**Pressure and the lattice parameter a of Co3Ni2Pd5 (P3m1)**

The aim was to find the pressure at which the lattice parameter a of Co3Ni2Pd5 (P3m1) reached 2.6410 Å, within 0.0020 Å. Each run was an EAM calculation in LAMMPS. The settings open to the runs were limited to 0, 2.5, 5 and 7.5 GPa.

A first run was made at 0 GPa, giving 2.6625 Å. The value so far was too high. Since pressure usually shortens the lattice parameters, the next run used 5 GPa, which gave 2.6397 Å.

Since this lay within the tolerance, the search was complete. Interpolated between the runs, the setting for exactly 2.6410 Å was about 4.71 GPa.